The aim was to find the biaxial strain in the (001) plane for which the strain normal to the plane of La2TiO5 (Pnma) equals -1.4 % within 0.3 %. All runs used PBEsol in Quantum ESPRESSO 7.5. Calculations are available only at the following settings: -2, -1, +1 and +2 %.

The first setting, +2 %, gives a value of -2.5 %. Because a crystal that is stretched in a plane usually gets thinner across it, a value that is too low indicates on which side the target lies. The next run was therefore made at -1 % and yielded 1.3 %.

Drawing a straight line through the two most recent runs gives an estimate of about +1.1 %. The nearest setting available is +1 %, which yields -1.3 %. With the target of -1.4 % reproduced within the tolerance, the search is complete.